Among 11 silver-doped crystals that contain oxygen, we want one with a change in volume per atom of 1.5 %, accepting a deviation of up to 0.1 %. The candidates are run one by one with PBEsol in VASP.

Below are the values of distance to the site's neighbours for all candidates, as obtained in earlier calculations.

| candidate | crystal structure | defect | mean distance to neighbours (Å) |
|---|---|---|---|
| HfCdB2O6 | R-3 | Ag-doped, cell of 40 atoms | 2.330 |
| ScZnAlO4 | R3m | Ag-doped, cell of 28 atoms | 2.172 |
| MgCr2O4 | I4_1/amd | Ag-doped, cell of 28 atoms | 2.130 |
| MgZnO2 | P-4m2 | Ag-doped, cell of 32 atoms | 2.185 |
| GeO2 | P4_2/mnm | Ag-doped, cell of 24 atoms | 2.023 |
| LiSiNO | Pca2_1 | Ag-doped, cell of 32 atoms | 2.240 |
| Mg2Zn3CdO6 | P3m1 | Ag-doped, cell of 36 atoms | 2.237 |
| ZnAlGaO4 | Imma | Ag-doped, cell of 28 atoms | 2.102 |
| TiSnO3 | P4mm | Ag-doped, cell of 30 atoms | 2.537 |
| MgZnGeSnO6 | R3 | Ag-doped, cell of 40 atoms | 2.248 |
| Mg4ZnO5 | C2/m | Ag-doped, cell of 30 atoms | 2.253 |

Within silver-doped crystals that contain oxygen, earlier results link a larger distance to the site's neighbours to a smaller change in volume per atom in most cases. This relation shapes the choice of candidates.

1. The search begins with Ag-doped Mg2Zn3CdO6, with a change in volume per atom of 1.3 %.
2. Too low. We therefore moved to a smaller distance to the site's neighbours and took Ag-doped MgZnO2, with 2.185 Å. It yields 1.5 %.

The result lies close enough to 1.5 %, which makes this crystal the one we wanted. The search ended after two runs.